Finding the biaxial strain in the (110) plane that gives GaAlAs2 (P-4m2) its wanted density

This search targets a density of 4.50 g/cm³, within 0.01 g/cm³, for GaAlAs2 (P-4m2). The variable is the biaxial strain in the (110) plane, and PBE calculations in the unnamed code supply each value. Only the settings -3, -1.5, 0, +1.5 and +3 % enter the calculations, so the answer must come from among them.

The first run, at 0 %, gives 4.34 g/cm³. The value so far is too low. Since stretching a crystal usually lowers its density, the search moves to −3 %, which gives 4.49 g/cm³. The value now falls within the tolerance, which ends the search after two runs.